### The thickness of a film with (100) faces that gives TiGe2 (Fddd) a chosen surface energy

The aim is to find the thickness of a film with (100) faces at which the surface energy of TiGe2 (Fddd) reaches 1.047 J/m², within 0.005 J/m². Calculations with SevenNet-0 in SevenNet answer this. Calculations could be carried out at 3.7, 6.2, 8.7 and 11.2 Å and at no other settings.

The starting point is 6.2 Å. It gives 1.018 J/m². The target is higher than this. A second point at 8.7 Å is taken to find the direction. It returns 0.963 J/m². The last step went the wrong way. The next run is at 3.7 Å, on the other side. It gives 1.049 J/m². The tolerance is met, and the search stops after three runs.